# Finding the biaxial strain in the (0001) plane that gives ScZnAlO4 (R3m) its wanted maximum zone-centre phonon frequency without LO shift

The task: find the biaxial strain in the (0001) plane that gives ScZnAlO4 (R3m) a maximum zone-centre phonon frequency without LO shift of 784.8 cm⁻¹, within 2.0 cm⁻¹. We use rigid-ion Morse in LAMMPS. The available runs use -1, 0, +1 and +2 %, and nothing lies in between.

The first run, at 0 %, gives 795.3 cm⁻¹. The value is too high, but one run cannot tell us the direction. So we try +2 % and obtain 774.1 cm⁻¹.

A straight line through the last two runs reaches the target at about +1.0 %. The nearest available setting is +1 %, and it gives 784.6 cm⁻¹. The search ends here, since the result matches 784.8 cm⁻¹ within the tolerance.